Finding the pressure that gives CaS (rock salt) a wanted density

At which pressure does the density of CaS (rock salt) reach 2.81 g/cm³, within 0.01 g/cm³? This is answered with PET-OMAD-S calculations in UPET 0.3.1. Only the following settings can be run: 0, 1, 2 and 3 GPa.

The first run, at 0 GPa, gives 2.68 g/cm³. So far the result is too low. From physics we know that pressure raises the density. Following that, the next run is at 2 GPa, which gives 2.77 g/cm³. From the last two results, a straight line meets the target at roughly 2.9 GPa. The run at 3 GPa, the closest available, gives 2.81 g/cm³. This is within the tolerance, so the search stops here.

The runs made so far are gathered in the following table, in order.

| pressure (GPa) | density (g/cm³) |
|---|---|
| 0 | 2.68 |
| 2 | 2.77 |
| 3 | 2.81 |